Search for a target formation energy among crystals of 5 elements

Out of 13 crystals of 5 elements, I wanted one whose formation energy came to -0.398 eV/atom within 0.030 eV/atom. I ran PBE+D3(BJ) calculations in GPAW, one candidate after another.

I started from the volume per atom values that earlier calculations had produced for the candidates:

| candidate | volume per atom (Å³) |
|---|---|
| AlGaIn2Se3S (P3m1) | 26.0 |
| BiSb3Te3Se2S (Cm) | 28.9 |
| Al3GaIn4Se4S4 (Pm) | 25.2 |
| Nb2Mo2TeSe6S (P3m1) | 20.5 |
| ZnCdAsPS6 (P1) | 21.0 |
| TaNbW2Se6S2 (Pm) | 19.9 |
| Al5Ga3Te3Se3S2 (Pm) | 25.8 |
| TaNbW2SeS7 (Pm) | 18.3 |
| Al3Ga3Sb3As2P (P31m) | 25.2 |
| Ta2ReMoTe4S4 (Pm) | 21.0 |
| ZrHf2TiBr4N4 (Fmm2) | 20.4 |
| W2Mo2Te5SeS2 (Pm) | 21.9 |
| GaGeSnSb3Te8 (Pm) | 28.7 |

Among crystals of 5 elements, earlier results showed volume per atom and formation energy mostly rising together: a larger volume per atom usually meant a higher formation energy. This guided the choice.

My first pick was TaNbW2Se6S2, with a result of -0.781 eV/atom. The result was below the target, so the next candidate needed a larger volume per atom. I chose W2Mo2Te5SeS2 (21.9 Å³), which gave -0.401 eV/atom. Since that was close enough to -0.398 eV/atom, this crystal was the one sought.